## Selection from films that contain silicon by work function

The aim was to find which of 15 films that contain silicon had a work function of 4.18 eV, within 0.05 eV. The work function was calculated for one candidate at a time with LDA in VASP 6.6.1.

The candidates, with their mean nearest-neighbour distance from earlier calculations, were as follows.

```
candidate,crystal structure,film,mean nearest-neighbour distance (Å)
SrSi(100),Cmcm,4.7 Å,2.702
TiSi(100),Cmmm,7.2 Å,2.598
TiTaSi4(100),Pmma,7.1 Å,2.449
TiVSi4(001),–,"8 Å, V at the surface",2.441
Ni2SiGe(010),Pmc2_1,5.6 Å,2.240
NiSi2(111),fluorite,15.6 Å,2.304
W3Si4Ge2(110),C2/m,7.6 Å,2.522
Hf10Si3Ge2(101),–,"10 Å, Ge at the surface",2.682
ZrVSi2(100),Pmn2_1,5.5 Å,2.438
PdPtSi2(010),P2_1/m,7.1 Å,2.368
NiIr2Si6(100),Immm,7.8 Å,2.341
Ti2TaSi6(100),–,"7 Å, Ta at the surface",2.452
CoNiSiGe(010),Pmc2_1,5.7 Å,2.215
WMo2Si6(001),C222,13.1 Å,2.496
WSi2(110),I4/mmm,11.3 Å,2.526
```

For films that contain silicon, a larger mean nearest-neighbour distance had mostly gone with a smaller work function in earlier results, and this was used to decide which candidate to try. The search began with TiTaSi4(100), which gave 4.65 eV. This was too high, so a crystal with a larger mean nearest-neighbour distance came next: TiSi(100), whose mean nearest-neighbour distance was 2.598 Å. It gave 4.16 eV. The crystal sought had been found, after two runs.